Searching films that contain cadmium for a wanted ionisation energy

This search covers 9 films that contain cadmium. The goal is an ionisation energy of 5.82 eV, within 0.02 eV. Candidates are calculated one at a time with revTPSS in VASP 6.6.1. The structures used here come from an earlier relaxation with r2SCAN. The table below lists the band gap of each candidate from earlier calculations.

```
candidate          crystal structure    film  band gap (eV)
CdF2(111)                   fluorite   9.3 Å           3.43
HgCdTe2(11-20)                   R3m   9.4 Å           1.10
Cd3Se2S(010)                  Cmc2_1  11.0 Å           1.43
Cd2SeS(100)                   Pmn2_1   8.6 Å           1.70
CdSe(11-20)                 wurtzite   8.6 Å           1.75
CdGeAs2(110)                   I-42d   4.2 Å           1.04
CsCdBr3(10-10)              P6_3/mmc   6.6 Å           3.55
CdHgS2(110)                   Pmn2_1  14.6 Å           1.03
MgCd2Te2Se(11-20)               P3m1   8.9 Å           1.95
```

Earlier data on films that contain cadmium help here. In these, the ionisation energy is mostly higher where the band gap is larger. This tells us which candidate to try. CdGeAs2(110) is calculated first. Its ionisation energy is 5.37 eV. Too low. We move to a larger band gap and choose Cd3Se2S(010) (1.43 eV). The result is 5.80 eV. This crystal meets the tolerance. The search ends after two runs.